**Setting the minimum direct gap of Si5Ge (I-4m2) by means of biaxial strain in the (110) plane**

The task is to find the biaxial strain in the (110) plane at which the minimum direct gap of Si5Ge (I-4m2) reaches 1.13 eV, within 0.01 eV. Calculations with r2SCANh in VASP answer this. Atomic positions and cells were relaxed beforehand with PBEsol. Calculations are available only at -1.5, -1, -0.5 and 0 %.

A first calculation at -1.5 % yields 1.06 eV. A value that is too low came from the first run. That run used a setting at the end of the range. The remaining candidates all lie on one side. -0.5 % comes next. The result is 1.19 eV. A linear estimate gives about -0.96 %. The run is made at -1 %, as close as the settings allow. The result is 1.12 eV. The target of 1.13 eV is reached within the tolerance. The search ends after three runs.